We determine the share of In replaced by Si for which the lattice parameter c of AlIn2Sb2As (P3m1) equals 10.725 Å within 0.020 Å, and we do so by running PET-OMat-S calculations in UPET 0.3.1. For this question, the available settings are 0, 5.56, 12.5 and 25 %, and we cannot compute any values in between.

At 0 %, our first run yields 11.038 Å. I start at one end of the range, and the result is too high. This leaves settings on one side only. With 12.5 %, the value becomes 10.958 Å.

We are moving the right way but have not yet reached the target, so we continue to 25 % and obtain 10.731 Å. The result falls within the tolerance, so no further run is needed.